## Searching crystals of space group Cc for a given minimum direct gap

Among 8 crystals of space group Cc, the search looks for one with a minimum direct gap of 2.94 eV (within 0.07 eV). Each candidate is calculated separately with PW91 in GPAW. The geometries were not relaxed with the method used for the values here, but with PBE.

The following table shows the mean atomic mass of all candidates, known in advance.

| candidate | mean atomic mass (u) |
|---|---|
| SiGeN2O | 28.95 |
| SrAgAsS3 | 61.10 |
| AgHgAsS3 | 79.93 |
| In2PbO4 | 71.55 |
| SnSiO4 | 35.13 |
| GeSe4C | 66.75 |
| GeSnO4 | 42.56 |
| SnCO4 | 32.45 |

Among crystals of space group Cc, earlier results suggest that the minimum direct gap mostly falls as the mean atomic mass rises. The search uses this to choose the next candidate.

The search starts with In2PbO4, whose minimum direct gap turns out to be 2.47 eV. To bring the result up, the search picks a crystal with a lower mean atomic mass: SrAgAsS3 (61.10 u). It gives 2.07 eV. With SrAgAsS3, the result went the wrong way. This shows that the mean atomic mass is not the only factor, and the search continues from here. To bring the result up, the search picks a crystal with a lower mean atomic mass: GeSnO4 (42.56 u). It gives 2.80 eV. A linear estimate from the last two results places the target near a mean atomic mass of 39.00 u. The closest remaining candidate is SnSiO4, at 35.13 u. It gives 2.98 eV. This is the crystal that was looked for, found after four runs.